Locating the thickness of a film with (100) faces at which AlBN2 (Pmn2_1) reaches a set electron affinity

Using CP2K 2026.2 with PBE, we vary the thickness of a film with (100) faces for AlBN2 (Pmn2_1) until its electron affinity comes to 2.23 eV, within 0.01 eV. Structures used here come from earlier relaxations with PBEsol. Calculations can be done at 4.2, 7.1, 9.9 and 12.7 Å only, which sets the resolution of the answer.

The search begins at 12.7 Å, which gives 2.20 eV. Run one was made at the edge of the available settings. Its value was too low, which leaves settings on one side only. Setting 7.1 Å comes next and gives 2.33 eV. The target lies between the results at 7.1 Å and 12.7 Å, so we run at 9.9 Å, which lies between them. It gives 2.23 eV. The result is close enough to 2.23 eV, and no further runs are needed.